This page records a search for the pressure that gives SiPbN2F2 (Cmmm) a volume per atom of 11.388 Å³, within 0.030 Å³. All runs were made with PBEsol in VASP. No settings other than 0, 2.5, 5 and 7.5 GPa are accessible for the runs.

A starting run at 0 GPa yields 11.791 Å³. Because pressure lowers the volume per atom, a value that is too high indicates on which side the next setting should lie. The setting 2.5 GPa was taken and yielded 11.579 Å³. About 4.8 GPa is obtained as a linear estimate from the last two runs. 5 GPa is the nearest setting available, and 11.396 Å³ is found there. The target of 11.388 Å³ is reached within the tolerance. No further settings were tried.